Share of Pd replaced by Ni required for a target maximum atomic spin moment in FeCoPd (P3m1)

This search looks for the share of Pd replaced by Ni that gives FeCoPd (P3m1) a maximum atomic spin moment of 2.509 μB, with a tolerance of 0.020 μB. All runs use PBEsol in the unnamed code. The available settings are limited to 0, 33.3, 66.7 and 100 %.

A first calculation at 100 % yields 2.364 μB. With the extreme setting, the first result was too low. The search therefore continued on the one remaining side with 33.3 %, which gave 2.615 μB. A linear estimate points to roughly 61 %, so the next run is at the nearest setting, 66.7 %. It gives 2.509 μB. This meets the target of 2.509 μB within the tolerance, and the search stops after three runs.